# Finding the biaxial strain in the (0001) plane that gives HfSeS (P3m1) a chosen volume per atom

The aim is a volume per atom of 22.333 Å³ for HfSeS (P3m1), within 0.060 Å³, and the setting to vary is the biaxial strain in the (0001) plane. Each run is a MACE-MPA-0+D3(BJ) calculation in MACE. For this question I work with the settings -3.6, -2.4, -1.2 and 0 % only, because those are the ones at which a run can be done.

My first calculation is at 0 %. It gives 22.739 Å³.

So far the result is too high, and I know that stretching a crystal usually gives it more volume. That points me to -2.4 %. It gives 21.864 Å³.

Drawing a straight line through the last two results, I expect the target near -1.1 %. I take the closest available setting, -1.2 %, and get 22.302 Å³.

With 22.302 Å³ at -1.2 %, I have reached 22.333 Å³ within the tolerance, after three runs in total.